The lattice parameter c of YSc3Al2N6 (Cm) as the share of N replaced by C is varied

The aim was a lattice parameter c of 7.8480 Å for YSc3Al2N6 (Cm), within 0.0040 Å, by varying the share of N replaced by C. Calculations used r2SCAN in VASP. Only 0, 5.56, 8.33 and 16.67 % are available as settings for the runs.

The first run, at 0 %, gives 7.8835 Å. The first run, at one end of the range of settings, gave a value above the target. All remaining settings lay on one side of it. We therefore ran 8.33 % next, which gave 7.8490 Å. The search stops here, since the result matches 7.8480 Å within the tolerance.